For LiCdAs (half-Heusler), which share of Cd replaced by Zn brings the Young's modulus to 97.22 GPa, within 1.00 GPa? Each trial is a PBE calculation in VASP. The available settings are 25, 50, 75 and 100 %. There are no runs at any other setting.

The first calculation, at 25 %, yields 71.69 GPa. Too low at an extreme setting means the search can only move one way. The next run uses 50 % and returns 82.46 GPa. A straight line through the last two runs reaches the target at about 84 %. The nearest available setting is 75 %, which gives 89.14 GPa. That moved toward the target without reaching it. The next run, further on at 100 %, gives 97.12 GPa. This lies within the tolerance of the target, and the search is done.